Among 15 crystals that contain silicon, one with a bulk modulus of 269.9 GPa (tolerance 8.0 GPa) is sought. Each candidate is calculated separately, rigid-ion Morse in LAMMPS 22 Jul 2025. Earlier calculations give the volume per atom of each candidate:

```
candidate     structure  volume per atom (Å³)
TiSiO4              I-4                20.019
Li4SiGeO6            Cm                10.534
TiSi2GeO8          Immm                 9.117
Mg2TiSiO6           R-3                 9.906
SiO2             P6_222                13.846
Mg2Zn2SiSnO8       C2/m                10.707
Zr2TiSiO8         I-4m2                11.639
Sc2SiGeO7          C2/m                12.140
TiSiSn2O8          Immm                10.640
TiSiGe2O8          Pmmn                 9.394
Sr2SiGeO6          Pmma                10.835
TiSiSn2O8           P-1                10.618
TiSiGe2O8          Cmmm                 9.395
MgSiO3              R-3                 9.257
Si2SnO6              C2                14.823
```

In earlier results for crystals that contain silicon, volume per atom and bulk modulus mostly move in opposite directions: a larger volume per atom goes with a lower bulk modulus. The next candidate is chosen on that basis.

1. Run 1, TiSiO4: 108.6 GPa.
2. Too low, so a crystal with a smaller volume per atom is next: SiO2 (volume per atom 13.846 Å³). It gives 136.8 GPa.
3. The result is too low. Moving to a smaller volume per atom, TiSi2GeO8 at 9.117 Å³ gives 280.5 GPa.
4. From the last two results on a straight line, the target lies at about 9.466 Å³ in volume per atom. The run on TiSiGe2O8 (Cmmm) (9.395 Å³) gives 270.1 GPa.

This crystal is the one that was looked for, and the search ends.